Here the biaxial strain in its plane is varied until the effective electron mass of SnPHS3 (single layer) lies within 0.007 mₑ of 0.852 mₑ. Every run uses LDA and the program SIESTA. Only the settings 0, +0.8, +1.6 and +2.4 % can be computed. Intermediate values are not available.

The first run, at 0 %, gives 0.783 mₑ. With the first run made at a limit of the range and its value too low, settings on only one side are left for consideration. +1.6 % is selected next. The result is 0.884 mₑ. From a linear estimate, about +1.09 % should hit the target. The closest available setting is +0.8 %, and its result is 0.852 mₑ. This lies within the tolerance, so we are finished after three runs.